## Target in-plane stress of Cd8Te3Se4S (P3m1): scan over biaxial strain in the (0001) plane

The question was at which biaxial strain in the (0001) plane the in-plane stress of Cd8Te3Se4S (P3m1) would come to 0.414 GPa, with a tolerance of 0.080 GPa. Calculations with PET-OMAD-S in UPET 0.3.1 were used to answer it. Only the settings -1, -0.5, +0.5 and +1 % were accessible to the calculations.

At -0.5 %, the first calculation gave -0.388 GPa.

The result was too low, and it is known that more stretching needs more tensile stress. The search therefore moved to +0.5 %, which gave 0.381 GPa. The value fell within the tolerance around the target of 0.414 GPa, which ended the search.